## Finding the biaxial strain in the (100) plane at which GeSiC2 (P-4m2) reaches a chosen mean nearest-neighbour distance

Using tblite 0.8.0 with GFN1-xTB, several runs were made to find the biaxial strain in the (100) plane at which GeSiC2 (P-4m2) has a mean nearest-neighbour distance of 1.9586 Å, allowing a difference of 0.0010 Å. Only a fixed set of settings is available for the runs, namely -1, 0, +1 and +2 %.

The first run, at 0 %, gives 1.9508 Å.

Because stretching a crystal usually moves its atoms apart, and the value at this point is too low, it makes sense to move to +2 %. This run gave 1.9655 Å.

The last two results suggest, using a straight line, that the target lies at about +1.1 %. The run at +1 %, the nearest available setting, gives 1.9581 Å.

The result is within the tolerance, so the search is complete after three runs.